The search covers 10 crystals of space group R3m that contain phosphorus. Target: a minimum optical phonon frequency of 60.0 cm⁻¹, tolerance 2.0 cm⁻¹. Each candidate is calculated separately with r2SCAN in the unnamed code.

Candidate volumes per atom from earlier calculations are tabulated below.

| candidate | volume per atom (Å³) |
|---|---|
| AlGaPN | 15.33 |
| Al4SbAsP2 | 23.17 |
| Ga7As6P | 22.38 |
| Al3Ga2AsP4 | 20.90 |
| Al2Ga3P5 | 20.38 |
| Al7Sb2As4P | 24.31 |
| Al4P3N | 17.84 |
| Al3GaInP5 | 21.48 |
| In4SbAsP2 | 28.69 |
| Ga4SbAsP2 | 22.90 |

For crystals of space group R3m that contain phosphorus, earlier results show that those with a larger volume per atom mostly have a lower minimum optical phonon frequency. The next candidate is chosen on this basis.

The first candidate is Ga7As6P, with a minimum optical phonon frequency of 37.4 cm⁻¹. The result is below the target, so the next candidate has a smaller volume per atom: Al2Ga3P5, at 20.38 Å³. It gives 60.1 cm⁻¹. Al2Ga3P5 meets the target with 60.1 cm⁻¹, after two runs.